The aim is to find the thickness of a film with (100) faces at which Ni2SiGe (Pmn2_1) has a work function of 4.804 eV, within 0.003 eV. The runs were made with PBEsol in CP2K. Structural relaxation had been done earlier, with PBE. Only the settings 5.1, 6.8, 8.5 and 10.2 Å are available for runs.

The result of the first run, at 5.1 Å, is 4.643 eV.

The search began at the edge of the available settings, where the result came out too low. This leaves one direction open, and the run with 8.5 Å gives 4.804 eV.

This is within the tolerance of the target, so the search ends after two runs.